Which of these 14 crystals of three elements has a band gap of 1.399 eV, to within 0.200 eV? We work through them one at a time with r2SCAN+D3(BJ) in VASP 6.6.1. Keep in mind that the geometries were taken from a PBEsol relaxation done beforehand. The candidates and their known mean atomic mass are listed in the table below.

```
candidate	mean atomic mass (u)
AlIn4Sb5 (R3m)	109.51
Al3Sb2N (I-4m2)	56.41
SnSb2Te4 (I-4m2)	124.66
Li3BrCl2 (Immm)	28.60
Ca2Sn3Pb3 (P-4m2)	132.24
CdSnO3 (Pnma)	55.82
Zn2TeS (P3m1)	72.60
AlIn4P5 (R3m)	64.11
InAlSb2 (Pmc2_1)	96.33
HgCdTe2 (P-4m2)	142.05
MgZnO2 (R-3m)	30.42
AlIn4As5 (R3m)	86.09
Cd3Te2S (P-3m1)	104.08
Cs5Br2Cl3 (Immm)	93.07
```

For crystals of three elements, earlier results show a band gap that is mostly smaller where the mean atomic mass is higher. We let this guide which candidate to try.

1. First up is SnSb2Te4, with a result of 0.000 eV.
2. Too low. The next candidate is Cd3Te2S, with a lower mean atomic mass of 104.08 u, and it gives 0.000 eV.
3. That is too low, so next we take a crystal with a lower mean atomic mass: AlIn4As5, whose mean atomic mass is 86.09 u. It gives 0.454 eV.
4. A straight line through the last two results puts the target at a mean atomic mass of about 48.64 u. Of the candidates left, CdSnO3 comes nearest (55.82 u), and it gives 1.497 eV.

That meets the target of 1.399 eV within the tolerance, and the search stops here.